We wanted to find the thickness of a hydrogen-capped film with (110) faces at which SiGe (zinc blende) had a minimum direct gap of 1.11 eV, give or take 0.05 eV. For that we ran PBE in GPAW 26.7.0. Only the settings 4, 5.9, 7.9 and 9.9 Å are admissible for the calculations.

We started at 5.9 Å and got 1.55 eV. That was too high, and from one run we could not tell which way to move, so we ran a second one at 9.9 Å. It gave 1.11 eV. This result was close enough to the target of 1.11 eV, and the search ended after two runs.